In this section, the biaxial strain in the (0001) plane was sought at which the volume per atom of AlN (wurtzite) reached 10.52 Å³ to within 0.01 Å³. The runs were made with MEAM in LAMMPS. Only the settings -0.75, 0, +0.75 and +1.5 % were open to calculation.

At 0 %, the first calculation yielded 10.44 Å³. Because stretching a crystal usually gives it more volume, and the value up to this point was too low, +1.5 % was taken as the next setting. It yielded 10.59 Å³. By a linear estimate through the last two points, the target lay at about +0.80 %. At +0.75 %, the nearest setting that could be used, the result was 10.52 Å³. The result was therefore close enough to the target of 10.52 Å³, and no further runs were made.